Finding the biaxial strain in the (001) plane that gives BN (zinc blende) a chosen strain normal to the plane

Calculations with r2SCAN in VASP 6.6.1 are used to find out at which biaxial strain in the (001) plane the strain normal to the plane of BN (zinc blende) equals −0.88 %, within 0.09 %. Only the following settings are available for runs: -2, -1, +1 and +2 %.

A first calculation at −1 % yields 0.43 %. Here a crystal that is stretched in a plane usually gets thinner across it. With the value so far too high, that places the next run at +1 %, and the result there is −0.43 %. Drawing a straight line through the last two results, we expect the target near +2.0 %. We run at +2 %, the closest setting available, and obtain −0.87 %. That is within the tolerance, and the search is complete.